### Target formation energy within crystals of space group C2

This entry searches 12 crystals of space group C2 for a formation energy of -0.60 eV/atom. A deviation of 0.10 eV/atom is accepted. Each candidate is calculated in turn with PBE in VASP.

The mean nearest-neighbour distance of every candidate is known from earlier calculations. It is listed below.

```json
[
  {"candidate": "MgHfTa2O8", "mean nearest-neighbour distance (Å)": 1.9516},
  {"candidate": "Mg2SiSnAs4", "mean nearest-neighbour distance (Å)": 2.4913},
  {"candidate": "Sc3GaIn2N6", "mean nearest-neighbour distance (Å)": 2.2258},
  {"candidate": "Ga5Sb2As3", "mean nearest-neighbour distance (Å)": 2.5336},
  {"candidate": "YScTaNbO8", "mean nearest-neighbour distance (Å)": 1.9593},
  {"candidate": "TaNbSb2", "mean nearest-neighbour distance (Å)": 2.8016},
  {"candidate": "Mg10GaBi", "mean nearest-neighbour distance (Å)": 3.1102},
  {"candidate": "Cs2BiSbO4", "mean nearest-neighbour distance (Å)": 2.2906},
  {"candidate": "ScTaGe2Pb2", "mean nearest-neighbour distance (Å)": 2.8566},
  {"candidate": "Al2AsP", "mean nearest-neighbour distance (Å)": 2.4144},
  {"candidate": "Si2Te3S", "mean nearest-neighbour distance (Å)": 2.3588},
  {"candidate": "Al2In3Sb5", "mean nearest-neighbour distance (Å)": 2.7496}
]
```

Among crystals of space group C2, a larger mean nearest-neighbour distance mostly goes with a higher formation energy. This rule comes from earlier results. It is used to pick the next candidate.

The search starts with Cs2BiSbO4. The result is -1.44 eV/atom. The value is too low. The search moves to a larger mean nearest-neighbour distance. For Ga5Sb2As3, with 2.5336 Å, the result is -0.26 eV/atom. If the last two results are joined by a straight line, the target corresponds to a mean nearest-neighbour distance of roughly 2.4636 Å. Among those not yet calculated, Mg2SiSnAs4 (2.4913 Å) is nearest, and the result is -0.31 eV/atom. This is above the target. The next candidate should have a smaller mean nearest-neighbour distance. The choice is Al2AsP (2.4144 Å), which gives -0.55 eV/atom. This crystal is the one that was looked for.